Which of 12 crystals that contain boron has a formation energy of -0.92 eV/atom, within 0.06 eV/atom? The formation energy is calculated for one candidate at a time with rev-vdW-DF2 in VASP.

Before choosing, we collect what is already known. Earlier calculations provide the mean nearest-neighbour distance for each candidate:

```
candidate   structure  mean nearest-neighbour distance (Å)
GaInBN3          Cmcm                                1.707
AlB3P2N2           Cm                                1.750
ScB5N6             Cm                                1.510
B2SbN3          P-3m1                                1.724
Al3GaB2N6          Cm                                1.649
AlB5N6          P-62m                                1.490
AlIn2B3N6        P3m1                                1.845
AlBN2            Pmma                                1.542
Ga2InB3As6       P3m1                                2.295
B3SbN2           C2/m                                1.632
BSbAs2          P-3m1                                2.321
AlGaBAs3           Cm                                2.219
```

For crystals that contain boron, earlier results give a useful rule: when the mean nearest-neighbour distance is larger, the formation energy is mostly higher too. The choice below follows this rule.

Candidate 1 is Ga2InB3As6, with a calculated formation energy of 0.23 eV/atom.

Too high. Following the rule of thumb, we pick Al3GaB2N6, with a smaller mean nearest-neighbour distance of 1.649 Å. The result is -0.92 eV/atom.

This matches the target of -0.92 eV/atom within the tolerance, so this crystal is the one we are looking for.